The aim here is to find the biaxial strain in the (11-20) plane at which the minimum direct gap of TeO3 (R-3c) reaches 2.23 eV, within 0.03 eV. Calculations with r2SCAN in the unnamed code provide the answer. Because runs can only be performed at -4.5, -3, -1.5 and 0 %, the question comes down to choosing among these settings.

Starting at 0 %, the calculation returns 1.98 eV. The search began at the edge of the range, where the result turned out too low. That narrowed the options to settings on one side only, and the following run, with -1.5 %, gives 2.21 eV. The result sits close enough to the target to count as a hit, and the search finishes after two runs.